### Finding the strain along [110] under uniaxial stress that gives TiAl (P4/mmm) a chosen mean nearest-neighbour distance

We seek the strain along [110] under uniaxial stress at which TiAl (P4/mmm) has a mean nearest-neighbour distance of 2.7997 Å, to within 0.0010 Å. The answer comes from PBEsol calculations run in GPAW 26.7.0. The accessible settings are limited to -2.4, -1.6, -0.8 and 0 %.

Starting at -2.4 %, the calculation returns 2.7772 Å. So far the value is too low. The relevant fact is that stretching a crystal usually moves its atoms apart. Accordingly, -0.8 % is tried next. Its result is 2.7918 Å.

A straight line through the last two runs reaches the target at about +0.07 %. The nearest available setting is 0 %, which gives 2.7992 Å. The target of 2.7997 Å is thus met within the tolerance. The search ends after three runs.